### The density of TaVMoO8 (Cm) as a function of biaxial strain in the (100) plane, with a search for a target value

At which biaxial strain in the (100) plane does the density of TaVMoO8 (Cm) reach 5.29 g/cm³, within 0.02 g/cm³? I answer this with PBEsol calculations in VASP. I could only run the calculations at -4.5, -3, -1.5 and 0 %.

I start at 0 %, which gives 5.19 g/cm³. Because stretching a crystal usually lowers its density and the current value is too low, the next setting to try is -1.5 %. It gives 5.29 g/cm³. With this, the search is done. The result is within the tolerance, and it took two runs.